To identify a crystal with a minimum direct gap of 2.0 eV (tolerance 0.2 eV) among 12 crystals that contain tungsten, candidates were calculated sequentially with r2SCAN in GPAW. Structures were taken from a prior relaxation with PBEsol.

Known values of the mean atomic mass for all candidates are given in the following table.

\begin{tabular}{lr}
\hline
candidate & mean atomic mass (u) \\
\hline
Li2WO4 (spinel) & 37.4 \\
WO3 (ReO3 type) & 58.0 \\
ZnWO4 (F-43m) & 52.2 \\
Na2WSnO6 (R-3) & 44.5 \\
Na2WO4 (spinel) & 42.0 \\
Cu2WO4 (spinel) & 53.6 \\
BaSr2TiWO8 (R3m) & 51.7 \\
HfWO5 (Pmc2\_1) & 63.2 \\
WO3 (P6/mmm) & 58.0 \\
Li2ZrWO6 (R3) & 38.5 \\
WSi3O8 (C2) & 33.0 \\
Ba2MgWO6 (Fm-3m) & 57.9 \\
\hline
\end{tabular}

For crystals that contain tungsten, earlier results indicate that a higher mean atomic mass mostly goes with a smaller minimum direct gap. The next candidate is chosen on this basis.

For Ba2MgWO6, the first candidate, the calculated minimum direct gap is 3.4 eV.

Above target. Next is HfWO5, with a higher mean atomic mass (63.2 u). Result: 1.0 eV.

The result falls short of the target. The next candidate has a lower mean atomic mass: WO3 (ReO3 type) (58.0 u), which gives 2.0 eV.

This meets the target of 2.0 eV, so the search ends with this crystal after three runs.